For HfB2 (P6/mmm) we seek the strain along [0001] under uniaxial stress that brings its c-axis product of resistivity and mean free path to 23.951 ×10⁻¹⁶ Ω m², allowing a tolerance of 0.070 ×10⁻¹⁶ Ω m². The calculations are run with r2SCAN in the unnamed plane-wave code. We are restricted to the settings -2.4, -1.6, -0.8 and 0 %, since runs are possible at these and at no others.

Starting at 0 %, the result is 23.790 ×10⁻¹⁶ Ω m². With the first run made at a limit of the range and its value too low, settings on only one side are left for consideration. -0.8 % is selected next. The result is 24.124 ×10⁻¹⁶ Ω m². The target of 23.951 ×10⁻¹⁶ Ω m² lies between the results for -0.8 % and 0 %, which are neighbouring settings, but neither result is within the tolerance. The closer of the two is 0 %, with 23.790 ×10⁻¹⁶ Ω m². A straight line between the two results reaches the target at about -0.39 %.